# Finding the pressure at which SnO2 (Pa-3) reaches a target volume per atom

At what pressure is the volume per atom of SnO2 (Pa-3) equal to 11.038 Å³, within 0.020 Å³? We answer with MACE-MPA-0 runs in MACE 0.3.16. Only the settings 0, 2, 4, 6 and 8 GPa can be used for runs.

Run 1, at 0 GPa, gives 11.437 Å³. With the value too high and given that pressure lowers the volume per atom, the search moves to 2 GPa. Result: 11.328 Å³. The last two runs, joined by a straight line, meet the target at about 7.3 GPa. At 8 GPa, the nearest setting, the result is 11.040 Å³. This is within the tolerance, and the search stops here, after three runs.

The following table summarizes every run described above, in order.

| pressure (GPa) | volume per atom (Å³) |
|---|---|
| 0 | 11.437 |
| 2 | 11.328 |
| 8 | 11.040 |